Selecting from crystals that contain lanthanum by mean nearest-neighbour distance

We search among 13 crystals that contain lanthanum for one with a mean nearest-neighbour distance of 1.916 Å within 0.030 Å, computing one candidate after the other with PBEsol in VASP 6.6.1. Each candidate comes with a known mean atomic mass, listed below.

| candidate | mean atomic mass (u) |
|---|---|
| La2CCl (R-3m) | 81 |
| LaAg5 (P6/mmm) | 113 |
| NaLaZrHfO6 (Cm) | 53 |
| Ba2LaCu2BiO7 (Pmm2) | 66 |
| LaLuO3 (R-3c) | 72 |
| LaTiAl2O6 (P-3m1) | 34 |
| Li3La2YO6 (C2/m) | 40 |
| LaIrGe (I4_1md) | 135 |
| LiLaSn2O6 (I-42m) | 48 |
| LaCoGe2 (Cmcm) | 86 |
| LaLuF6 (P2/m) | 53 |
| LaRh3B2 (P6/mmm) | 78 |
| LaAlO3 (R-3c) | 43 |

We let earlier results guide the choice: for crystals that contain lanthanum, the mean nearest-neighbour distance is mostly larger where the mean atomic mass is higher. The search begins with LaLuF6 and obtains 2.263 Å. Too high, so we turn to a lower mean atomic mass and pick LaTiAl2O6 (34 u). The result is 1.924 Å. With this the target 1.916 Å is reached, and this crystal is our answer. The search uses two runs.